The aim was to find the biaxial strain in the (010) plane at which the minimum direct gap of ZrHfO4 (Pc) reached 4.15 eV, within 0.01 eV. This was determined by calculations with PBE in VASP 6.6.1. The runs were restricted to the following settings: 0, +0.75, +1.5 and +2.25 %.

At 0 %, the starting point, the result was 4.23 eV. The value from the first run was too high, and that run had already used a setting at the limit of the range. This left settings on one side only. The run with +1.5 % gave 4.06 eV. The straight line through the two most recent results crossed the target near +0.71 %. At +0.75 %, the nearest available setting, the result was 4.15 eV. This met the tolerance, and the search stopped after three runs.